## Finding the biaxial strain in its plane that gives Sn2TeSe (single layer) a chosen mean nearest-neighbour distance

We want to know at which biaxial strain in its plane the mean nearest-neighbour distance of Sn2TeSe (single layer) reaches 2.8216 Å, within 0.0010 Å. We answer this with r2SCAN calculations in VASP. Runs are available at -2.4, -1.2, 0, +1.2 and +2.4 % and at no other settings.

Starting at 0 %, we get a result of 2.8158 Å. The result is lower than wanted. Which way to move is not yet known from one run, so the next calculation is at -2.4 %. It gives 2.8300 Å.

From the last two results, a linear estimate places the target at roughly -1.0 %. The run at -1.2 %, the nearest available setting, yields 2.8220 Å. That is within the tolerance, and the search stops here, after three runs in total.